We seek, among 10 crystals that contain strontium, a crystal with a formation energy of -2.074 eV/atom to within 0.100 eV/atom. Each candidate is calculated in turn with PBE, using CP2K 2026.2.

The volume per atom of each candidate is already known from earlier calculations and is listed in the following table.

| candidate | volume per atom (Å³) |
|---|---|
| Sr2ZrSnO6 (P4/mmm) | 14.406 |
| SrCaTi2O6 (Pmm2) | 12.289 |
| SrAg2As2 (P4/nmm) | 22.762 |
| BaSrFeBiO6 (F-43m) | 14.593 |
| Ba2SrSn3O9 (Cmmm) | 14.756 |
| Sr2TiTaO6 (P4/mmm) | 12.856 |
| Sr2TaGaO6 (Fm-3m) | 12.685 |
| Sr4TeSe3 (Pm-3m) | 33.315 |
| BaSrSnPbO6 (I-4) | 15.225 |
| SrZn2N2 (P-3m1) | 13.986 |

In earlier results for crystals that contain strontium, the volume per atom and the formation energy have mostly risen together, so that a larger volume per atom points to a higher formation energy. This serves as a guide for the search.

A first calculation, for Sr2TiTaO6, gives -3.082 eV/atom.

To raise the result, a crystal with a larger volume per atom is chosen, namely SrAg2As2 at 22.762 Å³, and it yields -0.436 eV/atom.

Taking the last two results as lying on a straight line, one expects the target near a volume per atom of 16.630 Å³. We therefore calculate BaSrSnPbO6, whose volume per atom of 15.225 Å³ is the closest left, and obtain -1.885 eV/atom.

A straight line through the last two results puts the target at a volume per atom of about 14.242 Å³. Of the candidates left, Sr2ZrSnO6 comes nearest, with 14.406 Å³, and it gives -2.658 eV/atom.

As the last result is too low, we move to Ba2SrSn3O9, whose volume per atom is larger at 14.756 Å³, and obtain -2.042 eV/atom.

That agrees with -2.074 eV/atom within the tolerance, so this crystal is the one we were looking for.